The target is a formation energy of -1.9544 eV/atom, within 0.1000 eV/atom, among 12 crystals of space group P4/mmm. Each candidate is calculated in turn with SevenNet-l3i5, using SevenNet 0.13.0.

Known values of the mean nearest-neighbour distance from earlier calculations are collected for all candidates here.

```
candidate,mean nearest-neighbour distance (Å)
Ti2SnPb3O9,2.1500
Al4CoRhRu2,2.5508
CuW,2.7089
TaInSn2O6,2.1662
CuIr,2.6742
Ga2FePt,2.5505
K2TaNbO6,2.1856
Mg4SiGe,2.7593
Zr2SnPbO6,2.2742
Al4CuAg,2.5419
ZrNbO4,2.2009
YCd4PO4,2.3480
```

Among crystals of space group P4/mmm, a larger mean nearest-neighbour distance has mostly gone with a higher formation energy in earlier results, and the search uses this to choose.

1. TaInSn2O6 comes first. Its formation energy is -1.6963 eV/atom.
2. Too high a value calls for a smaller mean nearest-neighbour distance. The candidate Ti2SnPb3O9, with 2.1500 Å, is calculated next and gives -1.9711 eV/atom.

Ti2SnPb3O9 meets the target with -1.9711 eV/atom, after two runs.